This entry tracks a search for the biaxial strain in the (001) plane that brings the volume per atom of Mn2Au (Fmmm) to 14.412 Å³, within 0.020 Å³, using PBEsol calculations in GPAW 26.7.0. Calculations are available only at the following settings: -1, 0, +1 and +2 %.

Starting from 0 %, the first result is 14.280 Å³. The value so far is too low. Since stretching a crystal usually gives it more volume, the next setting to try is +1 %, which gives 14.409 Å³. The search is finished: the result lies within the tolerance, reached in two runs.